## Finding the share of Hf replaced by W at which HfO2 (P4_2/nmc) attains a chosen lattice parameter a

I sought the share of Hf replaced by W at which the lattice parameter a of HfO2 (P4_2/nmc) reaches 3.578 Å within 0.001 Å, using CAM-B3LYP calculations in the unnamed plane-wave code. Calculations can be carried out only at the following settings: 0, 6.25, 12.5 and 25 %.

I began at 6.25 % and obtained 3.580 Å.

With the result above the target and no direction yet known, I tried 12.5 % next, which gave 3.578 Å.

With this value inside the tolerance, I stopped the search after two runs in total.